Using CP2K with optB88-vdW, I determine at which biaxial strain in the (100) plane the density of GeSe (rock salt) is 5.247 g/cm³, to within 0.009 g/cm³. My calculations are restricted to the settings -0.8, 0, +0.8 and +1.6 %, so I cannot evaluate any value in between.

My first calculation is at 0 %, with a result of 5.367 g/cm³. The last run left the value too high. Given that stretching a crystal usually lowers its density, the next setting should be +0.8 %. With it I get 5.305 g/cm³. Drawing a straight line through the last two runs puts the target at roughly +1.55 %. I take +1.6 %, the nearest available, and get 5.244 g/cm³. This is close enough to 5.247 g/cm³, so no further run is needed.

The following table records each of the runs above, in the order in which they were made.

```
strain (%)  density (g/cm³)
0                     5.367
0.8                   5.305
1.6                   5.244
```